## Share of Ti replaced by Nb needed for a given Debye temperature in TiC (rock salt)

This entry records a search for the share of Ti replaced by Nb at which TiC (rock salt) attains a Debye temperature of 703 K to within 10 K, using MACE-MPA-0 in MACE 0.3.16. For this question the available runs cover 0, 25, 50, 75 and 100 % only.

A first calculation at 75 % returns 770 K.

The result is above what is sought. To learn which way the setting should change, a second calculation is done at 100 %, which gives 708 K.

With this the result falls inside the tolerance, so no further runs are needed.